### Volume per atom of AlCu3 (Fm-3m) as a function of share of Cu replaced by Ni: locating a target value

This section determines, by r2SCAN calculations in the unnamed code, the share of Cu replaced by Ni that brings the volume per atom of AlCu3 (Fm-3m) to 11.6 Å³ with a tolerance of 0.1 Å³. The set of permitted settings is limited to 0, 16.7, 41.7, 91.7 and 100 %, and any run must use one of these.

Run one is made at 0 % and gives 12.1 Å³. The first run was made at one end of the range of settings, and its value came out too high. Only settings on one side of it therefore remain, so 16.7 % was run next, giving 11.9 Å³. The last two points, joined by a straight line, meet the target at around 41.8 %. Taking the nearest available setting, 41.7 %, the result is 11.6 Å³. The result is within tolerance, which concludes the search.